The search covers 13 crystals of 5 elements, with the goal of a formation energy of -2.22 eV/atom within 0.08 eV/atom. One candidate at a time is calculated with PBEsol, run in VASP 6.6.1.

Earlier calculations provide the volume per atom for every candidate. These values are collected in the following table.

```
candidate	structure	volume per atom (Å³)
ZnCdCu4Pb2Te8	Amm2	29.5
La6Ag2SiGeS14	P3	22.2
ZnCd7Te4Se2S2	Pm	29.4
CaScPbBiO6	F-43m	13.8
Cu2HgSiTe3Se	Cm	26.0
AlGa2In2SbAs4	Cm	26.0
Sc6Al4GaInN12	P-1	10.2
Rb2CdSeSO6	R-3m	16.4
Sn4Pb6Te6Se3S	C2	30.2
CdCuAgGeTe4	I-4	29.5
CaLiNbPbO6	F-43m	13.4
BaMgAg2P2O8	P-3m1	12.4
Cd2GeSnAsP3	P1	24.3
```

Among crystals of 5 elements, a larger volume per atom has mostly gone together with a higher formation energy in earlier results, and the search uses this as a guide.

1. The first calculation, for CaScPbBiO6, yields a formation energy of -2.01 eV/atom.
2. To bring the value down toward the target, we move to a smaller volume per atom with BaMgAg2P2O8, whose volume per atom is 12.4 Å³. Its result is -2.17 eV/atom.

This is the crystal the search was looking for, so no further candidates need to be checked.